# Step by step: setting the density of TiO2 (I4_1/amd) with the share of Ti replaced by Sn

At which share of Ti replaced by Sn does the density of TiO2 (I4_1/amd) reach 5.20 g/cm³? We allow a tolerance of 0.10 g/cm³ and find the answer with LDA calculations in VASP. Before we look for an answer, keep in mind that calculations can only be run at a fixed set of settings, namely 0, 25, 50, 75 and 100 %.

As a starting point we choose 100 %, and the calculation gives 6.20 g/cm³. A value that is too high at an extreme setting narrows the search a good deal: only the settings on one side are left. Following this, we move on to 75 %. The calculation gives 5.69 g/cm³. If we draw a straight line through the last two results, it meets the target at roughly 51 %. We take the closest available setting, 50 %, and get 5.15 g/cm³. That result lies within the tolerance, and we can stop here. The search took three runs.